## Finding the biaxial strain in the (001) plane that gives RbKAu2 (Heusler) the mean nearest-neighbour distance we want

The question here is simple: which biaxial strain in the (001) plane gives RbKAu2 (Heusler) a mean nearest-neighbour distance of 3.5389 Å, to within 0.0020 Å? We answer it step by step with PBE calculations in VASP. Runs are possible at -2.4, -1.6, -0.8 and 0 %, and at no other settings in between or beyond these.

A first run at 0 % returns 3.5620 Å. At the moment the value is too high. It helps to recall that stretching a crystal usually moves its atoms apart. Following this, we choose -0.8 %, and the result is 3.5499 Å. Using a linear estimate based on the last two runs, the target should lie at about -1.53 %. We try -1.6 %, the nearest available setting, which gives 3.5382 Å. This lies within the tolerance, so the search is finished after three runs.